Finding the biaxial strain in the (0001) plane that gives CoRh (R-3m) a target density of states near the Fermi level

This section finds the biaxial strain in the (0001) plane that gives CoRh (R-3m) a density of states near the Fermi level of 1.455 states/eV per atom. The tolerance is 0.004 states/eV per atom. PBE calculations in FLEUR are used. The choice of setting is limited to -3, -1.5, 0, +1.5 and +3 %.

The search begins at 0 %, which gives 1.468 states/eV per atom. This lies above the target. A second setting, -1.5 %, is tried to find the direction. The result is 1.448 states/eV per atom. The search ends without a match. The target of 1.455 states/eV per atom sits between the results for -1.5 % and 0 %. These settings are adjacent, and neither result is close enough. The best is -1.5 %, giving 1.448 states/eV per atom. Interpolating linearly gives an estimate of about -1.0 %.